Calculations with r2SCAN in VASP 6.6.1 are used to determine the strain along [010] under uniaxial stress at which WMo3 (Cmmm) attains a volume per atom of 15.619 Å³, to within 0.010 Å³. Runs are possible at no settings other than -4.5, -3, -1.5 and 0 %, so the question can be answered only to within the spacing of this set.

We begin at 0 %, where the calculation gives 15.776 Å³. It is known that stretching a crystal usually gives it more volume. With the current value too high, this fixes the side on which the search must continue, and the run with -1.5 % returned 15.689 Å³.

The last two runs, joined by a straight line, suggest that the target is reached at about -2.7 %. We therefore take -3 %, the nearest setting, and obtain 15.614 Å³. With this value inside the tolerance, the search comes to an end.